**Searching among crystals that contain yttrium for a given density of states near the Fermi level**

Which of 12 crystals that contain yttrium has a density of states near the Fermi level of 0.67 states/eV per atom, within 0.03 states/eV per atom? To answer this, we calculate the density of states near the Fermi level of one candidate after another with HSE06 in the unnamed code. The volume per atom of each candidate is known from earlier calculations and is listed in the following table.

| candidate | volume per atom (Å³) |
|---|---|
| Y3Zn2Pd (P4/mmm) | 22.555 |
| BaYFe2O5 (P4/mmm) | 12.794 |
| Y3Zn2Ag (P4/mmm) | 23.430 |
| YInCu2 (Heusler) | 18.305 |
| Y3N2 (R-3m) | 18.352 |
| Y3MgN (Pm-3m) | 23.245 |
| YTe (WC type) | 29.265 |
| Y3Mg2Al (P-3m1) | 25.936 |
| Y3Mg2Zn (P-3m1) | 26.115 |
| SrYFe2O5 (P4/mmm) | 12.390 |
| CaYFe2O5 (P4/mmm) | 12.147 |
| Y3Zn2Au (P4/mmm) | 23.065 |

Earlier results for crystals that contain yttrium show that those with a larger volume per atom mostly have a higher density of states near the Fermi level as well. This guides the choice of the next candidate.

The search starts at BaYFe2O5, whose calculated density of states near the Fermi level is 0.06 states/eV per atom.

The value lies below the target, which points to a crystal with a larger volume per atom. For Y3Zn2Pd, with 22.555 Å³, the result is 0.52 states/eV per atom.

Assuming a straight-line relation between the last two results, we arrive at a volume per atom of about 25.738 Å³. Taking Y3Mg2Al, at 25.936 Å³ the nearest remaining, we find 0.69 states/eV per atom.

The value is within the tolerance of the target, and this crystal is the one sought.